Target: a band gap of 0.326 eV for ScGe2SbTe5 (P3m1), within 0.020 eV, reached by adjusting the biaxial strain in the (0001) plane. Each run is a rev-vdW-DF2 calculation in Quantum ESPRESSO 7.5. Runs are restricted to the settings -3, -2, -1 and 0 %.

The search begins at 0 %, which gives 0.387 eV.
The result from the first run, made at one end of the settings, is too high. The search is thus confined to one side, and -2 % follows. The value obtained is 0.294 eV.
A straight line through the two latest results meets the target at about -1.3 %. The setting -1 % is taken as nearest and gives 0.376 eV.
The search ends without a match. Between -2 % and -1 %, which are adjacent settings, the target of 0.326 eV is crossed, but neither result is within the tolerance. Closest: -2 %, giving 0.294 eV. By linear interpolation, the target would be reached at about -1.6 %.